**Finding a given formation energy within crystals that contain lead**

Target: a formation energy of -0.7140 eV/atom, within 0.0700 eV/atom. Candidates: 13 crystals that contain lead. Method: optB88-vdW in VASP 6.6.1, one candidate per run.

The mean nearest-neighbour distance of every candidate is known from earlier calculations:

| candidate | mean nearest-neighbour distance (Å) |
|---|---|
| PbC5 (P3m1) | 1.699 |
| GePb4C (P3m1) | 2.652 |
| Rh3Pb2S2 (R-3m) | 2.495 |
| Be2PbP2 (P-3m1) | 2.386 |
| NiCu2Pb (Heusler) | 2.700 |
| CdPb2SeS2 (P-3m1) | 2.909 |
| HgPb2SeS2 (P-3m1) | 2.927 |
| SnPbC2 (P-4m2) | 2.236 |
| Pb2SeS (R-3m) | 3.024 |
| Ni3Pb2S2 (R-3m) | 2.370 |
| Pb3SeS2 (P-3m1) | 3.013 |
| PbB2C2 (I4/mcm) | 1.822 |
| SiPbC2 (P-4m2) | 2.025 |

Earlier results for crystals that contain lead show that a larger mean nearest-neighbour distance mostly goes with a lower formation energy. This guides the choice. The search starts with NiCu2Pb, which gives 0.2888 eV/atom. Since the result lies above the target, Pb2SeS comes next, with a larger mean nearest-neighbour distance of 3.024 Å. Its value is -0.6707 eV/atom. This is the crystal the search was looking for.